The share of Te replaced by S that gives Bi5SbTe9 (Cm) a chosen lattice parameter b

The target is a lattice parameter b of 4.3280 Å for Bi5SbTe9 (Cm), within 0.0100 Å. The setting to vary is share of Te replaced by S. Each run uses r2SCAN+D3(BJ) in VASP. The settings at which a calculation may be performed are restricted to 0, 11.1, 55.6, 77.8 and 100 %.

At 55.6 %, the first run yields 4.1602 Å. The value is too low. With one run, the direction is open. A second run at 11.1 % yields 4.3307 Å. This is within the tolerance. The search ends here.